Among 16 films with (11-20) faces that contain oxygen, one with an electron affinity of 3.825 eV, within 0.070 eV, is sought. The electron affinity is calculated for one candidate after another with PBE in GPAW. Prior to these calculations, the structures had been relaxed with PBEsol. The band gap of each candidate is known from earlier calculations and is listed below.

| candidate | crystal structure | film | band gap (eV) |
|---|---|---|---|
| Zn5Cd3Sn2O10(11-20) | – | 8 Å, Sn at the surface | 1.39 |
| Al3GaO6(11-20) | R-3 | 7.3 Å | 3.08 |
| AlGaO3(11-20) | R3c | 9.8 Å | 2.23 |
| Zn5Si5C5S3O2(11-20) | – | 8 Å, O at the surface | 0.54 |
| ScAlO3(11-20) | R3c | 5.1 Å | 3.63 |
| MgSnO3(11-20) | R-3 | 5.3 Å | 2.03 |
| MgZn3O4(11-20) | P3m1 | 4.9 Å | 1.91 |
| CaSb2O6(11-20) | P-31m | 10.5 Å | 1.76 |
| LiNbO3(11-20) | R-3 | 10.4 Å | 3.74 |
| Li2TaNbO6(11-20) | R-3 | 10.3 Å | 3.17 |
| Mg2Zn2Se3O(11-20) | – | 8 Å, O at the surface | 2.26 |
| Zn5Cd3Hg2O10(11-20) | – | 8 Å, Hg at the surface | 1.09 |
| TiO2(11-20) | P6_222 | 9.5 Å | 2.92 |
| MgZnCdO3(11-20) | P3m1 | 10.0 Å | 1.17 |
| Al2O3(11-20) | R-3c | 4.8 Å | 2.94 |
| Zn2Cd2S3O(11-20) | – | 8 Å, O at the surface | 1.83 |

Among films with (11-20) faces that contain oxygen, a smaller electron affinity is mostly seen where the band gap is larger, according to earlier results. This guides the selection.

1. For Zn2Cd2S3O(11-20), taken first, the electron affinity is found to be 4.035 eV.
2. The result exceeds the target, and a candidate with a larger band gap is therefore chosen, namely AlGaO3(11-20) (2.23 eV). It yields 4.870 eV.
3. Against the rule of thumb, the result for AlGaO3(11-20) lies further from the target, so other factors besides the band gap must play a role. The search continues. As the value is too high, LiNbO3(11-20) is calculated next, its band gap being larger at 3.74 eV. The result is 3.325 eV.
4. A band gap of about 3.25 eV is estimated for the target by a straight line through the last two points. Li2TaNbO6(11-20), with 3.17 eV, comes nearest and yields 3.811 eV.

This crystal is therefore the one sought, and the search is ended.